The task: find the biaxial strain in the (0001) plane at which MoN (P6_3mc) has a volume per atom of 9.92 Å³, to within 0.01 Å³. Each run is a PBE calculation in VASP 6.6.1. Keep in mind that runs can be done at -1.5, -1, -0.5 and 0 % and nowhere in between.

A first run at 0 % gives 10.14 Å³. So far the result is too high. We know that stretching a crystal usually gives it more volume, so we move to −1 % and get 10.00 Å³. A linear estimate from the last two runs points to about −1.57 %, so we run at −1.5 %, the closest setting, and get 9.93 Å³. That is close enough to 9.92 Å³, so we stop.

The table below lists all runs described above, in the order in which they were made.

```
strain (%)	volume per atom (Å³)
0	10.14
-1	10.00
-1.5	9.93
```